Among 8 films with (10-10) faces, we seek one with an ionisation energy of 5.621 eV, allowing a deviation of 0.100 eV. Each candidate is calculated separately with PBE, using CP2K. The geometries come from an earlier relaxation with PBEsol and were kept as they were for the present calculations. Earlier calculations supply the band gap of the candidates, and the table below gathers these values.

```
candidate          crystal structure    film  band gap (eV)
CuCl(10-10)                 wurtzite  12.9 Å           1.08
ZnO(10-10)                  wurtzite   5.6 Å           1.36
BaSr2O3(10-10)                 P-3m1   6.4 Å           0.47
BP(10-10)                   wurtzite  11.0 Å           0.55
MgZnO2(10-10)                   R-3m   5.2 Å           0.62
Cs3RbI2Br2(10-10)               R-3m   4.5 Å           0.46
HgSe(10-10)                   P3_121   9.8 Å           1.02
LiAgCl2(10-10)                  R-3m   5.4 Å           2.60
```

Earlier results for films with (10-10) faces show that those with a larger band gap mostly have a higher ionisation energy, and this guided the choice of candidates.

1. Calculating BP(10-10) first yields an ionisation energy of 4.990 eV.
2. To bring the value up, the search turns to HgSe(10-10), which has a larger band gap of 1.02 eV. Its result is 5.558 eV.

With this the search ended, since this crystal meets the target of 5.621 eV, after two runs in total.